Calculations with rev-vdW-DF2 in VASP 6.6.1 were used to find the pressure that brings the volume per atom of V2TeI2O (P4mm) to 22.07 Å³ within 0.20 Å³. The computed settings are restricted to 0, 2, 4 and 8 GPa.

The initial calculation at 0 GPa yields 22.50 Å³.

The result is too high. The side of the next step is fixed by the fact that pressure lowers the volume per atom, and the run at 4 GPa gave 20.86 Å³.

The target lies between the results at 0 GPa and 4 GPa, so the next run was made at 2 GPa, which gives 21.52 Å³.

Neither 0 GPa nor 2 GPa, which are neighbouring settings, gives a result within the tolerance of the target, although the target of 22.07 Å³ lies between their results. The closer of the two is 0 GPa, at 22.50 Å³. The target would be reached at about 0.9 GPa on a straight line between them.